This entry determines, by PBEsol calculations in Quantum ESPRESSO, the biaxial strain in the (10-10) plane at which InN (wurtzite) attains a volume per atom of 15.02 Å³ within 0.04 Å³. I can only run calculations at the following settings: -4.5, -3, -1.5 and 0 %.

I start at 0 % and obtain 15.53 Å³.
Because stretching a crystal usually gives it more volume, a value that is too high tells me which side to search. I choose -3 % and obtain 15.02 Å³.
This result lies close enough to 15.02 Å³, and the search ends after two runs.